To determine which of 11 crystals that contain arsenic has a band gap of 0.91 eV (tolerance 0.07 eV), successive HSEsol calculations were performed in VASP, one candidate at a time. The crystal structures used in these calculations had previously been relaxed with PBE.

The mean atomic mass of every candidate is known in advance and is given in the following table.

```
candidate    structure  mean atomic mass (u)
Li3AsO4         Pmn2_1                    20
Cd2AsCl           P3m1                    84
NbTl6AsSe8       P-43m                   127
Al2GaSbAs2        P3m1                    66
AlGa3As2P2          Cm                    56
Al2SbAs            R3m                    63
GaIn5As6            Cm                    91
InBSbAs           Pmm2                    81
Al3SbAs2         I-4m2                    59
Sb2AsN           P-4m2                    83
AlInAsP     I2_12_12_1                    62
```

Earlier data for crystals that contain arsenic suggest that the mean atomic mass and the band gap vary in opposite directions: where the mean atomic mass is higher, the band gap is mostly smaller. The choice of candidates followed this pattern. The search started with AlInAsP, yielding 1.78 eV. The result lies above the target. The next candidate, InBSbAs, has a higher mean atomic mass (81 u) and gave 0.00 eV. A straight line through the last two results places the target at a mean atomic mass of about 71 u. Of the remaining candidates, Al2GaSbAs2 (66 u) comes closest, and it gave 0.58 eV. With the result below the target, the search moved to Al2SbAs, whose mean atomic mass is lower at 63 u, and obtained 1.00 eV. On the basis of the results obtained so far and the rule that guided the search, the sought crystal should have a mean atomic mass between 63 u and 66 u. None of the untried candidates falls within this range. The closest value found was that of Al2SbAs, at 1.00 eV.